The question here is simple: which biaxial strain in the (0001) plane gives BaAlSiH (P3m1) a minimum direct gap of 1.90 eV, to within 0.01 eV? We answer it step by step with HSE06 calculations in VASP. A separate method, PBEsol, was used to relax the crystal structures before these calculations were run. You cannot pick any setting you like, though. A run can be carried out at -2.4, -1.6, -0.8 and 0 % only.

The first run, at 0 %, gives 1.77 eV.

As the first run was made at an end of the range and fell short, there is just one direction left to explore. Trying -0.8 % gives 1.82 eV.

If we draw a straight line through the last two results, it meets the target at roughly -2.08 %. We therefore run at -2.4 %, the closest available setting, and get 1.90 eV.

That falls within the tolerance, and the search is complete.

The runs discussed above are collected in the table below, in the order in which they were carried out.

| strain (%) | minimum direct gap (eV) |
|---|---|
| 0 | 1.77 |
| -0.8 | 1.82 |
| -2.4 | 1.90 |